## Search over share of Ga replaced by Al for a chosen lattice parameter c of GaInN2 (Cm)

The question is which share of Ga replaced by Al brings the lattice parameter c of GaInN2 (Cm) to 8.01 Å, within 0.01 Å. Each run uses PBEsol in VASP 6.6.1. The search is limited to runs at 0, 33.3, 66.7 and 100 %.

At 33.3 %, the result is 7.98 Å. This is below the target. To find the direction, a second run follows at 0 %, giving 8.01 Å. The result lies within tolerance, and the search is complete after two runs.